Ti4H5 (P-42m): matching a target strain normal to the plane by varying the biaxial strain in the (001) plane

We searched for the biaxial strain in the (001) plane that gave Ti4H5 (P-42m) a strain normal to the plane of 1.59 %, within 0.40 %. The calculations used PBE in VASP. The answer had to come from runs at -3, -1.5, +1.5 and +3 %. Those were the only settings allowed.

First we tried +3 %. That gave -3.65 %. The current value was too low. The next step followed from the fact that a crystal that is stretched in a plane usually gets thinner across it. We chose -1.5 %. It gave 1.80 %. The target was 1.59 %, and this result fell within the tolerance. The search ended.